# Matching a target band gap among crystals that contain magnesium

The aim is to find, among 10 crystals that contain magnesium, a crystal with a band gap of 1.37 eV within 0.10 eV. Candidates are calculated one after another with PBE in CP2K 2026.2. The table lists the formation energy of each candidate, taken from earlier calculations.

| candidate | formation energy (eV/atom) |
|---|---|
| MgSn5O6 (Cm) | -1.342 |
| MgCd3 (R-3m) | -0.033 |
| Mg2SiCO6 (R32) | -2.243 |
| MgHgW2O8 (P2) | -1.999 |
| Sr3MgPtO6 (R-3c) | -2.233 |
| Mg2Pt (antifluorite) | -0.562 |
| MgZnCd2Se4 (I-4) | -0.793 |
| MgCd7O8 (Pm) | -1.185 |
| Ba2MgS3 (P-6) | -1.546 |
| MgFeCo2 (P4/mmm) | 0.086 |

Earlier results indicate that, for crystals that contain magnesium, the band gap is mostly smaller where the formation energy is higher. The choice of candidates follows this pattern. The first candidate is MgCd3, and its band gap comes out as 0.00 eV. The result lies below the target. The next candidate therefore has a lower formation energy: MgZnCd2Se4, at -0.793 eV/atom, which gives 1.02 eV. A linear estimate based on the last two results points to a formation energy of about -1.054 eV/atom, and MgCd7O8, the nearest remaining candidate at -1.185 eV/atom, yields 0.00 eV. For MgCd7O8, the result moved away from the target. This shows that the formation energy is not the whole story. The search goes on from here. Since the value is too low, we turn to MgHgW2O8, with a lower formation energy of -1.999 eV/atom. The result is 2.41 eV. Next comes Ba2MgS3, whose formation energy of -1.546 eV/atom is closest to the linear estimate of -1.648 eV/atom. Its result is 1.34 eV. This crystal is the one that was looked for, and the search ends here.